## The density of crystals of space group Amm2 and the choice of one crystal to match a target

The target was a density of 8.656 g/cm³, with a tolerance of 0.300 g/cm³, and the candidates were 14 crystals of space group Amm2. Each run used PBEsol in GPAW 26.7.0 and covered a single candidate.

The table below listed the candidates with their mean atomic mass, which was known before the search began.

```
candidate    mean atomic mass (u)
TiPN3                        24.2
CsRbAu2O4                    84.5
AlGa7Ag4                     78.9
Cu2BrCl                      60.6
Pd3Pt2RuSi3                  99.4
Na4CrSO8                     21.7
ScBi3Se2O4                   89.4
V2AsP                        51.9
TaCuS3                       68.1
TaPtSi4                      81.4
ZrTaSi4                      64.1
In4AsP3                      78.4
Co5PdSiGe2                   63.8
KYHf2O6                      58.1
```

For crystals of space group Amm2, earlier results indicated that a higher mean atomic mass mostly went with a higher density. We used this to choose among the candidates.

A first run was made for Na4CrSO8, giving 2.748 g/cm³. The value lay below the target, so the search moved to a higher mean atomic mass. For In4AsP3, with 78.4 u, the calculation gave 5.019 g/cm³. Since the value was below the target, the search moved to a higher mean atomic mass with Pd3Pt2RuSi3, at 99.4 u, which gave 11.679 g/cm³. The linear estimate from the last two runs was a mean atomic mass of about 89.9 u. Among the crystals left, ScBi3Se2O4, at 89.4 u, was nearest, and its calculation gave 8.543 g/cm³. The result was within the tolerance of the target, which identified this crystal as the one sought.